Using UPET 0.3.1 at the PET-OMat-S level, we calculate the volume per atom of 15 crystals of space group Pmm2 one at a time until a value of 12.662 Å³, within 0.400 Å³, is found.

Known values of the mean atomic mass for all candidates are summarised as follows.

```
candidate	mean atomic mass (u)
Ga4SbAs3	78
ZnAg6Si	93
BaTiH2S2	42
CrMoN2	44
ZrNb2GeO8	40
FeCoPd2	82
Ni5PdSn2	80
TaPb2BiO6	90
Sr2ZrHfO6	54
V2SiSnH2	42
Al4Co2RhRu	54
Ge2SeS	64
Au3Pd3Sn2	143
MgZn3O4	36
Zn3Al2Pd3	71
```

For crystals of space group Pmm2, earlier data suggest that the volume per atom is mostly larger where the mean atomic mass is higher, which is used to direct the search.

The first candidate, ZnAg6Si, gives a volume per atom of 17.107 Å³. With the value too high, a lower mean atomic mass is sought, and Zn3Al2Pd3 (71 u) is selected. It returns 14.791 Å³. The result is above the target, so Sr2ZrHfO6, with a lower mean atomic mass of 54 u, is calculated next and gives 14.401 Å³. As this exceeds the target, a crystal with a lower mean atomic mass is chosen next: BaTiH2S2, with 42 u, which gives 15.578 Å³. The calculation for BaTiH2S2 runs against the rule of thumb, moving away from the target, so the mean atomic mass cannot be the only guide. We continue with the remaining candidates. Since the result lies above the target, the next candidate should have a lower mean atomic mass. The choice is MgZn3O4 (36 u), giving 12.351 Å³. This crystal therefore meets the criterion of 12.662 Å³, and the search concludes after five runs.